**Screening of crystals of three elements for a target band gap**

The task is to find which of 10 crystals of three elements has a band gap of 9.821 eV, within 0.200 eV. Single-candidate runs with PBE0@PBE in GPAW 26.7.0 are used. The crystal structures were relaxed beforehand with PBEsol. For all candidates the mean atomic mass is available in advance, as listed below.

```
candidate         mean atomic mass (u)
Mg4TeO7 (F-43m)                     28
NaMgF3 (Cmcm)                       21
BaHfTe3 (Pnma)                     140
Ba2ZnO3 (C2/c)                      65
AlIn3Sb4 (Pmm2)                    107
Rb3KCl4 (Pm-3m)                     55
Mg6Te5Se (P-3m1)                    72
Hf5SiN8 (I-4)                       74
K8TeSe3 (Pm-3m)                     56
HfSi2N4 (P2_1/m)                    42
```

Trend for crystals of three elements from earlier results: higher mean atomic mass, mostly smaller band gap. The search follows this trend. The search begins with AlIn3Sb4, for which the calculated band gap is 1.318 eV. Below target, so the next choice is NaMgF3, with a lower mean atomic mass of 21 u. It yields 9.879 eV. With a deviation from 9.821 eV inside the tolerance, this crystal is the one sought.